# Looking through tellurium-doped crystals that contain phosphorus for a given substitution energy

The question is which of 15 tellurium-doped crystals that contain phosphorus has a substitution energy of 0.5 eV, within 0.1 eV. I calculated the substitution energy for one candidate at a time, with PET-OMat-S in UPET 0.3.1.

Here is the distance to the site's neighbours of each candidate, taken from earlier calculations.

| candidate | crystal structure | defect | mean distance to neighbours (Å) |
|---|---|---|---|
| Ga2In3AsP4 | R3m | Te-doped, cell of 30 atoms | 2.83 |
| TiZn3AgP4 | P-43m | Te-doped, cell of 36 atoms | 2.80 |
| B3AsP2 | Imm2 | Te-doped, cell of 30 atoms | 2.23 |
| Al3GaSb2AsP | Pm | Te-doped, cell of 32 atoms | 2.76 |
| GaAlP2 | R3m | Te-doped, cell of 28 atoms | 2.68 |
| Al3AsP2 | P3m1 | Te-doped, cell of 24 atoms | 2.67 |
| In2SbP | P3m1 | Te-doped, cell of 36 atoms | 2.92 |
| Ga2In6As7P | Pm | Te-doped, cell of 32 atoms | 2.91 |
| In7As4P3 | R3 | Te-doped, cell of 28 atoms | 2.91 |
| Al4As3P | Pmm2 | Te-doped, cell of 32 atoms | 2.71 |
| Na4PBr | R-3m | Te-doped, cell of 24 atoms | 3.18 |
| Al2PN | R3m | Te-doped, cell of 28 atoms | 2.54 |
| Y2PCl3 | P4/mmm | Te-doped, cell of 24 atoms | 3.01 |
| FeP | Pnma | Te-doped, +4.5% biaxial strain in the (001) plane, cell of 32 atoms | 2.48 |
| In4PN3 | P-43m | Te-doped, cell of 32 atoms | 2.72 |

Among tellurium-doped crystals that contain phosphorus, a larger distance to the site's neighbours mostly goes with a lower substitution energy. That is what earlier results show. It guided my choice here.

The first candidate is Te-doped In2SbP. Its substitution energy comes out as -0.6 eV. The result is below the target. I moved to a crystal with a smaller distance to the site's neighbours, Te-doped Al3AsP2 with 2.67 Å. It comes out at 0.7 eV. The last two results, on a straight line, reach the target at a distance to the site's neighbours near 2.71 Å. Among the candidates left, Te-doped Al4As3P is nearest with 2.71 Å. It comes out at 0.5 eV. That matches the target of 0.5 eV. The search ends with this crystal, after three runs.